Cr3Si (Pm-3n): finding the biaxial strain in the (111) plane that gives the wanted mean nearest-neighbour distance

We calculate the mean nearest-neighbour distance of Cr3Si (Pm-3n) with PET-OMAD-S in UPET at several values of the biaxial strain in the (111) plane, and stop when it reaches 2.268 Å within 0.002 Å. We restrict the search to -3.6, -2.4, -1.2 and 0 %, since the setup allows runs at these settings only.

We start at 0 % and get 2.299 Å.

The current value is too high, and stretching a crystal usually moves its atoms apart. The next run therefore uses −2.4 % and returns 2.269 Å. This is within the tolerance, so the search ends.